We search for the pressure that brings the mean nearest-neighbour distance of I (I4/mmm) to 3.1801 Å within 0.0050 Å, using rev-vdW-DF2 in VASP 6.6.1. Runs are available at 0, 2, 4 and 6 GPa and at no other setting.

We start at 0 GPa and obtain 3.2227 Å. The value so far is too high. Since pressure usually brings the atoms closer together, the search moves to 2 GPa, which gives 3.1798 Å. This is within the tolerance, so the search ends. Exactly 3.1801 Å would follow, by interpolation between the runs, at about 1.99 GPa.